The aim is to identify which of 12 crystals that contain platinum has a longitudinal speed of sound of 4.5 km/s, within 0.1 km/s. The longitudinal speed of sound is calculated for one candidate at a time, using PET-OMat-S in UPET 0.3.1.

The mean atomic mass is already known for each candidate and is listed in the following table.

\begin{tabular}{lrr}
\hline
candidate & structure & mean atomic mass (u) \\
\hline
La2ZnPt & P4/mmm & 134.57 \\
CoPtSi4 & P4/mmm & 61.06 \\
MnPt4 & I4/mmm & 167.05 \\
CuPtIrRu & P4mm & 137.98 \\
CoNi2Pt3 & P4/mmm & 126.93 \\
Ni3Pd2PtRu2 & Pmm2 & 98.27 \\
Al4NiPtIrRu & Pmmm & 81.87 \\
CoNi2Pt & R3m & 92.85 \\
CrPt4 & I4/m & 166.46 \\
PdPtSi & P-43m & 109.86 \\
GdYPt2Sn2 & R3m & 145.62 \\
BaPt2B2 & I4/mmm & 109.82 \\
\hline
\end{tabular}

The selection of candidates is guided by earlier results for crystals that contain platinum, in which a higher mean atomic mass mostly goes with a lower longitudinal speed of sound. Starting with Al4NiPtIrRu, the result obtained is 5.5 km/s. Being above the target, this result points to a crystal with a higher mean atomic mass. CoNi2Pt3, whose mean atomic mass is 126.93 u, gives 4.5 km/s. This is the crystal that was sought, and the search concludes here.